**Finding the biaxial strain in the (10-10) plane at which Si (P6_3/mmc) reaches a target volume per atom**

At which biaxial strain in the (10-10) plane does the volume per atom of Si (P6_3/mmc) come to 20.9 Å³, within 0.1 Å³? This was determined from PET-OMat-S calculations in UPET. Only the settings -3, -1.5, 0, +1.5 and +3 % are accessible in the present set of runs.

Starting from 0 %, we obtain 20.4 Å³. At this stage the result was too low. It is known that stretching a crystal usually gives it more volume, so +1.5 % was chosen next, giving 20.9 Å³. No further settings were tried, as this value falls within the tolerance. The search thus required two runs.